Candidates from crystals of four elements with a prescribed shear modulus

This section describes a search among 13 crystals of four elements for a shear modulus of 16 GPa (tolerance 3 GPa). Candidates were calculated sequentially with MACE-MPA-0+D3(BJ) in MACE 0.3.16. For reference, the values of formation energy obtained in earlier calculations are summarised below for all candidates.

```
candidate           formation energy (eV/atom)
NaLaZr2O6 (P4/mmm)                     −3.3135
ZnAl4As4Se (R3m)                       −0.4715
Zr5HfN6O3 (Cm)                         −2.2048
ScZnGaO4 (Imma)                        −2.5228
SiGeSnN4 (Pm)                          −0.3271
Ba3Zr2TiO9 (P-3m1)                     −3.4141
Zn3Be2Se2S3 (R3m)                      −0.8067
LuSc2AlO6 (P-6m2)                      −3.5128
ZnCdHgTe3 (Cm)                         −0.2732
KBH8O7 (P-1)                           −1.4322
ZnBe3Te3S (R3m)                        −0.4367
Al2GaIn3N6 (P3m1)                      −0.5481
YAlCO (P6_3mc)                         −1.7701
```

Earlier results for crystals of four elements show that those with a higher formation energy mostly have a lower shear modulus, and this trend was used to guide the choice of candidates.

Starting with Zn3Be2Se2S3, the calculated shear modulus is 35 GPa.

Being above the target, this result points to a higher formation energy. ZnCdHgTe3, with −0.2732 eV/atom, was therefore calculated next and gives 14 GPa.

The search thus ends with this crystal, whose value agrees with the target of 16 GPa within the tolerance.